## Candidate search by bulk modulus across crystals of space group P4/mmm that contain bromine

To find which of 12 crystals of space group P4/mmm that contain bromine reaches a bulk modulus of 11.9 GPa (within 0.7 GPa), candidates were run one by one with PET-OMAD-S in UPET.

For each candidate, the volume per atom is already known from earlier calculations:

```
candidate   volume per atom (Å³)
CsKBr2                     41.76
K2BrCl                     32.90
CsSnBrCl2                  34.95
CsCaIBr2                   38.82
Na2BrCl                    24.19
Cs2CdPbBr6                 36.84
K2PdBr4                    33.07
K2IBr                      39.34
Rb3I2Br                    38.72
Cs2AuPBr6                  30.53
Sr2LiCBr                   23.95
LuBi2BrO4                  16.89
```

As earlier results for crystals of space group P4/mmm that contain bromine show, a larger volume per atom usually means a lower bulk modulus. Candidates are chosen with this in mind.

Starting with Rb3I2Br gives a bulk modulus of 14.2 GPa.

Next, K2IBr, picked for its larger volume per atom of 39.34 Å³ because the last value was too high. It returns 13.0 GPa.

The value is above target. A larger volume per atom should help, so CsKBr2 (volume per atom 41.76 Å³) was run next and gives 12.3 GPa.

The crystal meets the requirement, so no further candidates are checked. Total: three runs.